The task is to find the uniaxial strain along z at which BeSe (zinc blende) has a volume per atom of 16.14 Å³, within 0.03 Å³. The runs use LDA in the unnamed plane-wave code. Runs can be done only at -3, -2.5, -2, -1.5, -1, -0.5, 0, +0.5, +1, +2, +2.5 and +3 %.

A first calculation at 0 % yields 16.40 Å³.

Next step: −3 %, chosen because the value is too high and stretching a crystal usually gives it more volume. This run gives 15.91 Å³.

Next comes −1.5 %, the available setting nearest to −1.59 %, where a straight line through the last two runs reaches the target. It gives 16.16 Å³.

Here the result meets the target of 16.14 Å³ within the tolerance, and the search is finished.

Each run mentioned above appears in the following table, in the order it was made.

\begin{tabular}{lr}
\hline
strain (\%) & volume per atom (Å³) \\
\hline
0 & 16.40 \\
-3 & 15.91 \\
-1.5 & 16.16 \\
\hline
\end{tabular}